Using MACE with MACE-MPA-0, the density is calculated for one candidate at a time, to find which of 12 crystals of space group Cmmm that contain nitrogen has a value of 14.85 g/cm³, within 0.30 g/cm³. Each candidate's mean atomic mass is known in advance and appears in the table below.

```
candidate  mean atomic mass (u)
ZrHf3N4                      85
Ti2Mo2CN                     52
Ti4CN3                       31
HfWN                        125
ScV2Ni2N5                    33
HfCr3N4                      49
Sc5InN6                      35
Hf3TiN4                      80
Hf2NbN                      116
Ti2CN                        30
Zr6CN5                       52
Hf3VN4                       80
```

For crystals of space group Cmmm that contain nitrogen, previous calculations suggest that a higher mean atomic mass usually goes together with a higher density. The search made use of this trend.

For the first candidate, ScV2Ni2N5, the calculated density is 3.93 g/cm³. The result lies below the target, so HfWN is tried next, as its mean atomic mass is higher (125 u). It gives 14.84 g/cm³. With this value inside the tolerance, this crystal is the one that was looked for.